**Notes on biaxial strain in the (001) plane and the target mean nearest-neighbour distance of HfTi3Si8 (C222)**

Question: at which biaxial strain in the (001) plane does the mean nearest-neighbour distance of HfTi3Si8 (C222) reach 2.4682 Å, within 0.0040 Å? Calculations with PET-MAD-S 1.6 in UPET are used to find out. The available settings are -3.6, -2.4, -1.2 and 0 %, and no others can be run.

The first setting tried is −1.2 %, which gives 2.5228 Å.

Stretching a crystal usually moves its atoms apart. With the value too high, that points to −2.4 % as the next setting. Result: 2.4948 Å.

Drawing a straight line through the two latest results points to roughly −3.5 %. At −3.6 %, the nearest setting, the value is 2.4668 Å.

That is within the tolerance of the target, so the search stops here.